# Using the biaxial strain in the (10-10) plane to bring the density of Cd (hcp) to a chosen value

We wanted to find the biaxial strain in the (10-10) plane at which Cd (hcp) had a density of 9.182 g/cm³, give or take 0.010 g/cm³. For that we ran PBEsol in SIESTA. Only the settings -4.5, -3, -1.5 and 0 % are admissible for the calculations.

To begin with we ran at 0 %, and the result was 8.978 g/cm³. Since stretching a crystal usually lowers its density, and our value was too low, we went to -1.5 % next. It came out at 9.116 g/cm³. That step went the right way but not far enough, so we went further, to -4.5 %. It gave 9.183 g/cm³. This was close enough to 9.182 g/cm³, so no further runs were needed. Interpolating between the runs, we found that exactly 9.182 g/cm³ would have been reached at about -4.46 %.